To find a density of 6.23 g/cm³, within 0.30 g/cm³, among 13 crystals of two elements, we calculate the density of single candidates in turn, with r2SCAN in VASP.

The following table gives the mean atomic mass of all candidates, known before the search begins.

```
candidate,mean atomic mass (u)
Si3Sn (Fmm2),51
Si7Sn (I-42m),39
SrCl2 (fluorite),53
RuSi (P6_3/mmc),65
TiGa (CsCl type),59
MnRu (CsCl type),78
TlSe (P6_3/mmc),142
GeSb (CsCl type),97
Cu4Ag5 (I4/mmm),88
IrSi (P2_13),110
Zn3Sb2 (P4_2/nmc),88
Sr4La (R-3m),98
Nd2O3 (P-3m1),67
```

To choose the next candidate, we use a trend seen in earlier results for crystals of two elements: where the mean atomic mass is higher, the density is mostly higher as well.

1. We begin with SrCl2, for which the calculation gives 3.08 g/cm³.
2. The result is below the target. We therefore try MnRu, with a higher mean atomic mass of 78 u, and obtain 9.63 g/cm³.
3. The last two results, joined by a straight line, reach the target at a mean atomic mass of roughly 65 u. RuSi, with 65 u, is the nearest candidate left, and its result is 6.40 g/cm³.

The search is finished, since this crystal comes close enough to 6.23 g/cm³. It took three runs.